I looked for the pressure at which the lattice parameter a of TaVO5 (Pm) comes to 3.675 Å, within 0.008 Å, using PBE in VASP 6.6.1. Settings other than 0, 5, 10 and 15 GPa cannot be run.

I started at 0 GPa, which gives 3.838 Å. The value so far is too high. Since pressure usually shortens the lattice parameters, the next run was 5 GPa, which gave 3.768 Å.

Drawing a straight line through the last two results puts the target near 11.6 GPa. I ran the nearest setting, 10 GPa, and got 3.715 Å. The linear estimate from the last two runs is about 13.8 GPa. The closest setting available is 15 GPa, giving 3.676 Å. That is close enough to 3.675 Å, so no further runs are needed.